Using rev-vdW-DF2 in VASP, we look for the biaxial strain in the (100) plane that brings the minimum direct gap of SnSe (Pnma) to 0.58 eV, with a tolerance of 0.01 eV. The available settings are limited to -2.4, -1.6, -0.8 and 0 %.

At 0 %, the first calculation yields 0.72 eV. The value from the first run, made at one end of the range of settings, is too high. The remaining candidates all lie on one side of it. Taking -1.6 % next, we get 0.58 eV. The result falls within the tolerance, so the search is finished after two runs.